The task is to find the biaxial strain in the (001) plane that brings the strain normal to the plane of TiRh (P4/mmm) to −1.5 %, within 0.3 %. Each run is a calculation with r2SCAN in VASP. The calculations are limited to the settings -2, -1, +1 and +2 %.

At +2 %, the calculation gives −3.0 %.
The value so far is too low. We know that a crystal that is stretched in a plane usually gets thinner across it. This tells us which side to search. The next setting is −1 %, and it gives 1.2 %.
From the last two points, a straight line predicts the target at roughly +0.9 %. We choose +1 %, which is closest. The result is −1.4 %.
This lies within the tolerance, so we are done.